Which biaxial strain in the (110) plane brings the in-plane stress of SiO2 (Fd-3m) to -4.81 GPa, within 0.50 GPa, can be answered with PET-OMAD-S+D3(BJ) calculations in UPET, and that is what was done here. Only -2, -1, +1 and +2 % are available as settings for the runs.

A first calculation at -1 % comes out at -2.45 GPa. Because more stretching needs more tensile stress, a result that is too high points toward -2 %. Running that setting gives -4.92 GPa. That is within the tolerance of the target, so the search stops here. For exactly -4.81 GPa, the interpolation between runs points to roughly -1.96 %.